The aim is to find which of 14 crystals that contain boron has a volume per atom of 21.04 Å³, within 0.60 Å³. The volume per atom is calculated with PBEsol in VASP 6.6.1, one candidate at a time.

Each candidate's mean atomic mass is already available, as listed below.

\begin{tabular}{lrr}
\hline
candidate & structure & mean atomic mass (u) \\
\hline
AlGaInBAs4 & P1 & 65.25 \\
BP & wurtzite & 20.89 \\
AgB2 & fluorite & 43.16 \\
B2BiSb3 & Immm & 99.31 \\
NaB & P4/mmm & 16.90 \\
ZrB & rock salt & 51.02 \\
BAs & I-4m2 & 42.87 \\
BN & wurtzite & 12.41 \\
BP & NiAs type & 20.89 \\
NbB2 & P6/mmm & 38.18 \\
TiB3 & I4/mmm & 20.07 \\
MgBH5 & P4/mmm & 5.74 \\
YB & rock salt & 49.86 \\
RhB2N3 & P-3m1 & 27.76 \\
\hline
\end{tabular}

In crystals that contain boron, earlier results link a higher mean atomic mass mostly to a larger volume per atom. This trend guides which candidate comes next.

The search begins with BN, at 5.88 Å³.

To raise the result, AlGaInBAs4 is chosen for its higher mean atomic mass of 65.25 u. It gives 21.59 Å³.

This crystal satisfies the target within tolerance and is the one sought.